Which of 10 crystals that contain calcium has a formation energy of −1.910 eV/atom, within 0.100 eV/atom? To answer this, the formation energy is calculated for one candidate at a time with PBEsol in Quantum ESPRESSO. Previous calculations give the volume per atom for each of the candidates. These values are set out in the table that follows.

| candidate | volume per atom (Å³) |
|---|---|
| CaHfAg2Sn4 (P4/mmm) | 21.9 |
| Ca2TiRuO6 (I4/m) | 11.1 |
| CaMgS2 (Fd-3m) | 19.8 |
| Sr2Ca2Bi2O (Imm2) | 28.5 |
| CaF2 (rutile) | 15.7 |
| CaZrCd4Sb4 (P2/m) | 26.3 |
| Ca2TiPtO6 (C2/m) | 11.1 |
| Ca3AsI3 (Pm-3m) | 33.1 |
| Ba2CaF6 (P-3m1) | 17.3 |
| CaPbF4 (P2_1/m) | 14.1 |

In earlier results for crystals that contain calcium, a higher formation energy was mostly found where the volume per atom was larger. This relation, limited to crystals that contain calcium, is used to select candidates.

1. The first calculation, for Ca3AsI3, yields −1.595 eV/atom.
2. Since the result exceeds the target, CaZrCd4Sb4 is chosen next for its smaller volume per atom of 26.3 Å³. Its value is −0.225 eV/atom.
3. This goes against the rule of thumb: CaZrCd4Sb4 lies further from the target, showing that volume per atom is not the whole story. The search goes on. Since the result exceeds the target, Ba2CaF6 is chosen next for its smaller volume per atom of 17.3 Å³. Its value is −3.913 eV/atom.
4. Joining the last two results by a straight line gives a volume per atom of about 22.2 Å³ for the target. CaHfAg2Sn4, with 21.9 Å³, is the closest of those remaining and gives −0.297 eV/atom.
5. A linear estimate based on the last two results puts the required volume per atom at about 19.8 Å³. The nearest candidate left is CaMgS2, with 19.8 Å³, and the calculation gives −1.840 eV/atom.

The search therefore ends here, after five runs, with this crystal as the answer.